### Memo: which of the crystals that contain tin meets the wanted density of states near the Fermi level

The question is which of 11 crystals that contain tin has a density of states near the Fermi level of 0.26 states/eV per atom, within 0.02 states/eV per atom. I calculate the density of states near the Fermi level with WC in GPAW, one candidate at a time. The geometries come from an earlier relaxation with PBE. The mean atomic mass is already known for every candidate and is listed below.

```
candidate  structure  mean atomic mass (u)
Ge3Sn          P-4m2                  84.1
Si5Sn2Pb        Cmm2                  73.1
TiCr2Sn6        C222                  96.0
SnPbBiSb         R3m                 164.2
SnGeSiC          R3m                  57.9
Si3SnPbC3       P3m1                  55.8
In2Ni3Sn2       C2/m                  91.9
Au5Sn            R32                 183.9
Ni3Cu3Sn2       Pmm2                  75.5
Hf2GeSn         P3m1                 137.1
Zn5Sn            R32                  74.3
```

For crystals that contain tin, earlier results link a higher mean atomic mass to a higher density of states near the Fermi level in most cases. That guided which candidate I took. The first calculation, for Si3SnPbC3, gives a density of states near the Fermi level of 0.21 states/eV per atom. The value lies below the target, which points to a higher mean atomic mass. The next candidate is Si5Sn2Pb, with 73.1 u, and it yields 0.09 states/eV per atom. The result for Si5Sn2Pb moved away from the target, against the rule of thumb, so mean atomic mass is not the only factor. I continue the search. Since the result is below the target, I picked a crystal with a higher mean atomic mass: TiCr2Sn6, at 96.0 u. It gives 0.68 states/eV per atom. A straight line through the last two points gives a target mean atomic mass of roughly 79.7 u. Among those left, Ni3Cu3Sn2 is closest at 75.5 u, and its result is 0.55 states/eV per atom. The value lies above the target, which points to a lower mean atomic mass. The next candidate is Zn5Sn, with 74.3 u, and it yields 0.27 states/eV per atom. The result meets the target value 0.26 states/eV per atom, so this is the crystal I was looking for.